Sequential PET-MAD-S 1.6 calculations in UPET 0.3.1 are used to identify, among 10 crystals that contain tin, a crystal with a transverse speed of sound of 2.289 km/s within 0.060 km/s. Earlier calculations give the mean nearest-neighbour distance of each candidate:

```json
[
  {"candidate": "Sn6Te2Se3S (C2/m)", "mean nearest-neighbour distance (Å)": 2.99},
  {"candidate": "Si4SnC (Imm2)", "mean nearest-neighbour distance (Å)": 2.20},
  {"candidate": "Ge3Sn (P-4m2)", "mean nearest-neighbour distance (Å)": 2.54},
  {"candidate": "Cu3AuSn4 (C2)", "mean nearest-neighbour distance (Å)": 2.60},
  {"candidate": "Si3Ge2Sn (P3m1)", "mean nearest-neighbour distance (Å)": 2.43},
  {"candidate": "Si6SnPb (R3m)", "mean nearest-neighbour distance (Å)": 2.45},
  {"candidate": "SnP (I4mm)", "mean nearest-neighbour distance (Å)": 2.59},
  {"candidate": "SnPb2S4 (Ama2)", "mean nearest-neighbour distance (Å)": 2.54},
  {"candidate": "K4SnS4 (P-43m)", "mean nearest-neighbour distance (Å)": 2.77},
  {"candidate": "ZrTi2SnS8 (C2/m)", "mean nearest-neighbour distance (Å)": 2.47}
]
```

Earlier results for crystals that contain tin show that a larger mean nearest-neighbour distance mostly accompanies a lower transverse speed of sound. This trend guides the choice of candidates. The first calculation, for Cu3AuSn4, yields 1.720 km/s. The last value lies below the target. Moving to a smaller mean nearest-neighbour distance, Si6SnPb (2.45 Å) is calculated, and 2.965 km/s is obtained. Since the result is too high, the next candidate has a larger mean nearest-neighbour distance. Ge3Sn, with 2.54 Å, gives 2.312 km/s. As this result lies within tolerance of the target value, this crystal is the one sought.